## A crystal with a set maximum zone-centre phonon frequency without LO shift, sought among crystals of space group Cm

The 13 candidates are crystals of space group Cm, and the aim is a maximum zone-centre phonon frequency without LO shift of 532 cm⁻¹ within 20 cm⁻¹. Calculations use MACE-MPA-0 in MACE, one candidate per run.

Values of volume per atom from earlier calculations are given for each candidate in the table below.

| candidate | volume per atom (Å³) |
|---|---|
| TaNbAs4 | 18.143 |
| ZrSi5SnC5 | 13.059 |
| MgZn2CdTe4 | 32.776 |
| ZnCdCu2O4 | 13.090 |
| InBSb2 | 22.590 |
| ScAl4Ga3N8 | 11.508 |
| AlGa4InN6 | 12.138 |
| VSb3N5 | 16.182 |
| In3SbAsP | 30.391 |
| La3Al2Ga2Cl | 24.790 |
| TiTa5N3 | 13.340 |
| Li4SiGeS6 | 20.406 |
| GdGa2InO6 | 12.998 |

Previous results for crystals of space group Cm indicate that a larger volume per atom mostly comes with a lower maximum zone-centre phonon frequency without LO shift. Candidates were chosen with this in mind.

First candidate: ZrSi5SnC5. Result: 766 cm⁻¹. Since the last value exceeds the target, a candidate with a larger volume per atom is chosen. Li4SiGeS6 (20.406 Å³) gives 544 cm⁻¹. With this, a crystal matching the target of 532 cm⁻¹ is identified. The search ends here.